The c-axis product of resistivity and mean free path of ScAs (rock salt) depends on the biaxial strain in the (001) plane. We seek the setting that gives 54.287 ×10⁻¹⁶ Ω m², within 0.070 ×10⁻¹⁶ Ω m², using calculations with r2SCAN in the unnamed plane-wave code. Only the settings -2, -1, +1 and +2 % may be used for runs. Intermediate values are not accessible.

A first calculation at -1 % gives a value of 52.613 ×10⁻¹⁶ Ω m².
The value falls short of the target, but one run does not tell us which way to proceed. We therefore try +2 %, which gives 54.424 ×10⁻¹⁶ Ω m².
The target lies between the results at -1 % and +2 %. We therefore try +1 %, which lies between them, and obtain 54.252 ×10⁻¹⁶ Ω m².
At +1 % we obtain 54.252 ×10⁻¹⁶ Ω m², which is within the required tolerance of the target. This concludes the search after three runs.
By interpolation between the runs, a value of precisely 54.287 ×10⁻¹⁶ Ω m² would be expected at about +1.20 %.